Finding the biaxial strain in the (0001) plane at which BaAlGe (P-6m2) reaches a target volume per atom

At which biaxial strain in the (0001) plane does the volume per atom of BaAlGe (P-6m2) reach 29.311 Å³, within 0.050 Å³? This section answers the question with r2SCAN calculations in VASP. Calculations are available only at 0, +0.75, +1.5 and +2.25 %.

The first run, at 0 %, gives 28.430 Å³. It is known that stretching a crystal usually gives it more volume. Given a result that is too low, the search continued with +0.75 %, which gave 28.727 Å³. A straight line through the last two runs reaches the target at about +2.22 %. The nearest available setting is +2.25 %, which gives 29.336 Å³. The value falls within the tolerance, which ends the search after three runs.